The task is to find the share of Ge replaced by Al for which the distance to the site's neighbours of Ge2Te3 (sheet) equals 2.5660 Å, allowing 0.0010 Å. Runs are done with r2SCAN in the unnamed code. We are restricted to 0, 3.57, 6.25 and 25 %. Any other setting cannot be run.

Began at 6.25 % and got 2.5611 Å. That is below the target. With only one point the direction is unclear, so a second run at 3.57 %, giving 2.5607 Å.

Since the last step went away from the target, the next run is at 25 %, on the other side. It gives 2.5656 Å. Inside the tolerance, so search finished. Total: three runs.